**Which uniaxial strain along z gives PbO2 (rutile) the pressure we want?**

We want to know at which uniaxial strain along z the pressure of PbO2 (rutile) comes to −4.4 GPa, allowing 0.2 GPa either way. PBEsol calculations in the unnamed code will tell us. In this exercise, calculations are limited to +0.6, +1.2, +1.8, +2.4 and +3 %.

The calculation at +0.6 % comes out at −1.0 GPa. At this point the result is too high, and stretching a crystal lowers the pressure in it. The search therefore continues with +1.8 %, which yields −2.8 GPa. A straight line through the last two runs reaches the target at about +2.87 %. The nearest available setting is +3 %, which gives −4.5 GPa. We are within the tolerance now, so the search stops here after three runs.